Here, 10 crystals that contain mercury are candidates for a mean nearest-neighbour distance of 2.8065 Å, with a tolerance of 0.0100 Å. Their mean nearest-neighbour distances are calculated singly with LDA, run in SIESTA 5.4.2, until one fits.

As a guide, the following table gives the mean atomic mass of each crystal, already known.

```
candidate          mean atomic mass (u)
Zn2CdHg3Te6 (Cm)                  134.2
MgHgSe2 (R3m)                      95.7
MgCdHgSe3 (P3m1)                   95.7
Hg2TeS (P3m1)                     140.2
ZnCdHgSe3 (P3m1)                  102.5
Cd2HgSeS2 (P3m1)                   94.8
HgSe (rock salt)                  139.8
CdHg3I8 (Pmm2)                    144.1
Zn5HgTe3S3 (P3m1)                  83.9
CdHg4S5 (I-4m2)                   107.5
```

For crystals that contain mercury, earlier work suggests a general tendency: where the mean atomic mass is higher, the mean nearest-neighbour distance is mostly larger as well. The search makes use of this.

1. The search starts with CdHg4S5, which gives 2.5189 Å.
2. The last result lies below the target, which points to a crystal with a higher mean atomic mass. CdHg3I8, at 144.1 u, produces 2.7977 Å.

This crystal is therefore the one sought, and the search ends here.